To find an effective electron mass of 0.45 mₑ, within 0.04 mₑ, among 15 crystals that contain silicon, I ran PBEsol calculations in CP2K for one candidate after another. Structural relaxation was carried out separately, with r2SCAN, prior to these calculations.

From earlier calculations, the band gap is already available for all candidates:

| candidate | structure | band gap (eV) |
|---|---|---|
| SnSiO4 | Cc | 3.12 |
| MgCdSiGeO6 | R3 | 3.05 |
| Si2GeN4 | R3m | 2.53 |
| Si2GeSnO8 | Immm | 2.51 |
| SiGeSn2O8 | Cmmm | 1.31 |
| Mg2SiGeO6 | Cc | 3.60 |
| ZrSi4Ge2SnO16 | Cm | 2.57 |
| Hf2SiSnO8 | I-4m2 | 3.55 |
| ZrSi3Ge2O12 | P1 | 4.37 |
| Hf2SiGeO8 | I-4 | 4.52 |
| HfZn2SiO6 | P2_1/c | 3.23 |
| SiGeO4 | P2_1/c | 2.94 |
| Ti2SiGeO8 | Imm2 | 1.39 |
| SnSiO4 | P321 | 2.51 |
| Zn2SiSnO6 | R3 | 2.08 |

The choice of the next candidate is guided by earlier results for crystals that contain silicon, in which a larger band gap mostly coincided with a larger effective electron mass.

For the first candidate, Si2GeSnO8, the effective electron mass comes out as 0.30 mₑ.

Since the result is below the target, I chose a crystal with a larger band gap, namely SiGeO4 (2.94 eV), which gave 0.35 mₑ.

Draw a straight line through the last two points. It reaches the target at a band gap of roughly 3.80 eV. Mg2SiGeO6, at 3.60 eV, is the closest match left. It gives 0.43 mₑ.

With this result, the crystal sought has been found, after three runs.